Task: among 11 crystals of four elements, find one with a band gap of 2.56 eV to within 0.10 eV. Candidates are calculated one after another with PBE in GPAW 26.7.0. Structures come from an earlier relaxation with PBEsol.

The mean atomic mass of each candidate is already known:

\begin{tabular}{lr}
\hline
candidate & mean atomic mass (u) \\
\hline
Sr2HfTiO6 (Amm2) & 50 \\
ZrHfCd2O6 (R3) & 59 \\
Mg2Zn4Te3S3 (P3m1) & 66 \\
GaInSbN (P3m1) & 80 \\
Zr2SiGeO8 (I-4) & 34 \\
Ag2Pt2WMo3 (Pmm2) & 135 \\
HfNb2MoN4 (P2/m) & 65 \\
RbAuIBr2 (P-1) & 114 \\
Ga3InSbAs3 (Cm) & 84 \\
ZrCo5PtGe6 (Cmm2) & 78 \\
Sr3ZrTi2O9 (P4/mmm) & 40 \\
\hline
\end{tabular}

In earlier results for crystals of four elements, those with a higher mean atomic mass mostly showed a smaller band gap. So we lean on the mean atomic mass when choosing.

First candidate: ZrCo5PtGe6, with a band gap of 0.00 eV. Below target. Next is Zr2SiGeO8, with a lower mean atomic mass (34 u). Result: 3.98 eV. Going by a linear estimate, the target sits at a mean atomic mass of about 50 u. We ran Sr2HfTiO6 (50 u), the closest left, and got 2.75 eV. Linear estimate: a mean atomic mass of about 52 u. The nearest remaining candidate is ZrHfCd2O6 at 59 u, which gives 2.60 eV. So this crystal is the one the search was after. Done after four runs.